Selecting from phosphorus-doped crystals by substitution energy

Among 10 phosphorus-doped crystals, the search is for one with a substitution energy of 6.509 eV within 0.200 eV, using MACE-MPA-0 calculations in MACE, one candidate at a time. Each candidate's change in volume per atom, known from earlier calculations, appears in the following table.

```
candidate    crystal structure                                                               defect  change in volume (%)
Nb2C                 CdI2 type                                            P-doped, cell of 27 atoms                  2.39
Si3Ge                     Fmm2                                            P-doped, cell of 32 atoms                 -1.16
In2Ge2O7                 Fd-3m                                            P-doped, cell of 44 atoms                  3.92
KBiTe2                    R-3m  P-doped, −0.8% biaxial strain in the (0001) plane, cell of 28 atoms                 -0.87
RbTlO                   P4/nmm                                            P-doped, cell of 24 atoms                 -5.89
Zr2N                  P4_2/mnm                                            P-doped, cell of 24 atoms                  3.92
SnO2                  P4_2/mnm                                            P-doped, cell of 24 atoms                  5.72
GeSn                      P3m1                                            P-doped, cell of 24 atoms                 -0.70
Sc2ZrAs2Se2               Pmmm                                            P-doped, cell of 28 atoms                 -0.40
Ti3CrN4                 P4/mmm                                            P-doped, cell of 32 atoms                  3.44
```

For phosphorus-doped crystals, earlier results point to a link: a larger change in volume per atom usually comes with a higher substitution energy. The search uses this as a guide.

Starting with P-doped Zr2N, the calculation gives 1.844 eV.

Since the result is below the target, the next candidate has a larger change in volume per atom. The choice is P-doped SnO2 (5.72 %), which gives 6.425 eV.

Thus the crystal being looked for is found after two runs.